## Selecting by work function among films that contain bismuth

In this section I look among 11 films that contain bismuth for one whose work function is 4.08 eV, to within 0.05 eV. Each candidate was calculated in turn with PBEsol, using VASP. The following table summarises the mean nearest-neighbour distance of each candidate, taken from calculations carried out earlier.

| candidate | crystal structure | film | mean nearest-neighbour distance (Å) |
|---|---|---|---|
| PdBi2(010) | C2/m | 6.4 Å | 2.782 |
| BiSbTe(11-20) | P3m1 | 8.8 Å | 2.901 |
| InBi(110) | zinc blende | 7.1 Å | 2.910 |
| BaSrBi(100) | I4/mmm | 10.2 Å | 3.424 |
| YBi(001) | rock salt | 15.6 Å | 3.077 |
| Mg2Bi(010) | Amm2 | 5.3 Å | 3.017 |
| BiAs(11-20) | R3m | 4.2 Å | 2.766 |
| Al3InBi3As(010) | Cm | 6.6 Å | 2.639 |
| La2Bi(100) | I4/mmm | 9.3 Å | 3.268 |
| Na6BiSb(11-20) | P-6m2 | 8.0 Å | 3.064 |
| Bi3Se2S(11-20) | P-3m1 | 6.8 Å | 2.839 |

Among films that contain bismuth, a larger mean nearest-neighbour distance has mostly gone together with a smaller work function in earlier results, and I let this guide my choice. For Mg2Bi(010), the first candidate, I obtain 3.26 eV. The result is below the target. Moving to a smaller mean nearest-neighbour distance, I took PdBi2(010), at 2.782 Å, which gives 4.20 eV. A straight line through the last two results puts the target at a mean nearest-neighbour distance of about 2.812 Å. Of the remaining candidates, Bi3Se2S(11-20) comes nearest, at 2.839 Å, and it gives 4.26 eV. Contrary to expectation, Bi3Se2S(11-20) moves the result away from the target. The mean nearest-neighbour distance is thus only a partial guide, but I keep to the search. As the value is too high, I went on to BiSbTe(11-20), whose mean nearest-neighbour distance of 2.901 Å is larger. The calculation gives 4.11 eV. With this, I have found the crystal sought. The search took four runs.